**Matching a wanted volume per atom within crystals of space group P-6m2 that contain lead**

Here 9 crystals of space group P-6m2 that contain lead are checked one at a time for a volume per atom of 17.0 Å³, to within 0.5 Å³, using SevenNet-l3i5 in SevenNet. The table below gives the mean atomic mass of each candidate, which is known beforehand.

| candidate | mean atomic mass (u) |
|---|---|
| ZnGa2PbO6 | 50.80 |
| SrHf2PbO6 | 74.78 |
| ZnAl2PbO6 | 42.25 |
| AlPb3 | 162.15 |
| ZnIn2PbO6 | 59.82 |
| TaPbSe2 | 136.52 |
| SrIr2PbO6 | 77.53 |
| Pd4GePb | 117.58 |
| TiPbN2 | 70.77 |

The choice is guided by earlier results for crystals of space group P-6m2 that contain lead. There, crystals with a higher mean atomic mass mostly had a larger volume per atom. The search opens with ZnGa2PbO6, whose volume per atom is 12.4 Å³. The value falls short, so we pick SrIr2PbO6, with a higher mean atomic mass of 77.53 u. Its result is 14.0 Å³. By a linear estimate, the target needs a mean atomic mass of about 127.65 u. Among the remaining crystals, TaPbSe2 is closest at 136.52 u. Its result is 24.8 Å³. That is above the target. A crystal with a lower mean atomic mass should help, so Pd4GePb (117.58 u) is next, giving 16.9 Å³. This is the one. No further candidates are needed.